The question considered here is the biaxial strain in the (010) plane at which W3MoSi8 (P2/m) attains a volume per atom of 12.73 Å³, with a tolerance of 0.07 Å³. Calculations with r2SCAN, carried out in VASP, are used to answer it. Calculations are available only at -3, -1.5, 0, +1.5 and +3 %.

Initially, a run is made at 0 %. It returns 13.42 Å³. Because stretching a crystal usually gives it more volume, a value that is too high points to -1.5 % as the next setting. This run gives 13.09 Å³. A straight line through the two most recent results suggests the target near -3.1 %. The closest available setting is at -3 %, and there the value is 12.76 Å³. This is within the tolerance of the target, and the search ends here.